To find the biaxial strain in its plane that brings the maximum zone-centre phonon frequency without LO shift of Sb2TeSe2 (single layer) to 182.9 cm⁻¹ (within 1.0 cm⁻¹), I ran a series of PBE calculations with VASP. You can't pick an arbitrary value here. Runs are possible only at -1.5, 0, +1.5 and +3 %.

The run at 0 % is the starting point, and it yields 189.7 cm⁻¹.
Too high, but a single run doesn't show the trend. A second run at -1.5 % gives 196.6 cm⁻¹.
From the last two results, a straight line hits the target at roughly +1.5 %. The nearest setting, +1.5 %, gives 182.9 cm⁻¹.
That meets the target within the tolerance, and the search ends here.

For reference, here are all the runs described above, in the order they were made:

| strain (%) | max. phonon at Γ, no LO shift (cm⁻¹) |
|---|---|
| 0 | 189.7 |
| -1.5 | 196.6 |
| 1.5 | 182.9 |